Screening films that contain niobium by surface energy

We look for a surface energy of 2.264 J/m², within 0.080 J/m², among 8 films that contain niobium. One crystal is calculated at a time. The method is MACE-MPA-0, and the program is MACE 0.3.16.

Earlier calculations give the mean nearest-neighbour distance for every candidate. They are listed here.

```
candidate       crystal structure    film  mean nearest-neighbour distance (Å)
TiNbSi4(010)                 Amm2   3.5 Å                               2.4610
NbReSi(10-10)               P-62m  17.8 Å                               2.5267
HfNbCN(11-20)                 R3m   4.7 Å                               2.1690
Nb2CO(10-10)                 R-3m   3.7 Å                               2.1054
LaNbSi2O8(100)              I-4m2  10.3 Å                               1.7417
NbV(100)                     Cmmm   4.8 Å                               2.5899
Ti5NbN6(100)                 C2/m   6.4 Å                               2.0921
NbGaO4(110)                  C2/m   7.2 Å                               1.8587
```

For films that contain niobium, earlier data link mean nearest-neighbour distance and surface energy. A larger mean nearest-neighbour distance mostly comes with a higher surface energy. The search follows this link.

The first candidate is Nb2CO(10-10). Its surface energy comes out as 2.007 J/m². The result is below the target. The next candidate should have a larger mean nearest-neighbour distance. That is TiNbSi4(010), at 2.4610 Å, which gives 1.961 J/m². This goes against the rule of thumb. TiNbSi4(010) moved the result away from the target. Factors other than the mean nearest-neighbour distance play a part. Since the result lies below the target, the next candidate should have a larger mean nearest-neighbour distance. The crystal NbV(100), with 2.5899 Å, gives 2.221 J/m². This crystal meets the target. No further candidates were checked.